### Which of the films that contain aluminium has the wanted ionisation energy

Using r2SCAN in VASP, candidates among 8 films that contain aluminium are calculated one by one until one has an ionisation energy within 0.03 eV of 5.10 eV. The crystal structures were relaxed beforehand with another method, PBEsol.

For each candidate, earlier calculations provide the band gap:

```
candidate        crystal structure                    film  band gap (eV)
AlB2N3(110)                      –  8 Å, Al at the surface            0.3
Al3InN4(010)                    Cm                   8.0 Å            2.0
AlAs(11-20)               wurtzite                  10.0 Å            1.9
InAlN2(010)                 Pna2_1                   6.6 Å            1.7
Al3Ga2AsP4(010)                 Cm                   7.8 Å            1.5
Al4GaAs5(100)                  I-4                  13.5 Å            0.7
Al3In2P5(11-20)                R3m                   8.0 Å            1.6
Al2S3(0001)                   R-3c                   8.2 Å            2.9
```

For films that contain aluminium, earlier results suggest that a larger band gap mostly comes with a higher ionisation energy. The candidates are picked with this in mind.

The first candidate is Al3Ga2AsP4(010), with an ionisation energy of 5.79 eV. To bring the value down, Al4GaAs5(100) is taken next, since its band gap is smaller (0.7 eV). The result is 5.11 eV. This is the crystal that was looked for, so the search ends here.